Finding the biaxial strain in the (0001) plane at which the volume per atom of SiSn3 (P3m1) is 31.5 Å³, within 0.1 Å³, took several SevenNet-0 calculations in SevenNet, which I describe below. The settings open to us are -3, -2, -1 and 0 %, and no other values can be run.

The first setting was 0 %, with a result of 31.8 Å³. Since the value was too high and stretching a crystal usually gives it more volume, the sensible next step was -2 %. It gave 31.2 Å³. On a straight line through the previous two points the target falls at about -1.0 %. Taking the nearest setting, -1 %, gave 31.5 Å³. This run, at -1 %, gave 31.5 Å³, which is close enough to 31.5 Å³, and so three runs were enough.